We look for the pressure at which FeSi (P2_13) has a density of 6.498 g/cm³. A result within 0.010 g/cm³ of this counts as a match. All runs use PBE in VASP 6.6.1. To answer this, we work with a short list of settings: 0, 2, 4, 6 and 8 GPa. No other settings can be used for the runs.

We begin at 0 GPa. This first run gives 6.336 g/cm³. Let us use what we know from physics. The current value is too low, and pressure raises the density. That points us toward 4 GPa, and the calculation gives 6.448 g/cm³. If we draw a straight line through the last two results, it meets the target at roughly 5.8 GPa. We take the closest available setting, 6 GPa, and get 6.501 g/cm³. Because this is within the tolerance, the search is finished after three runs.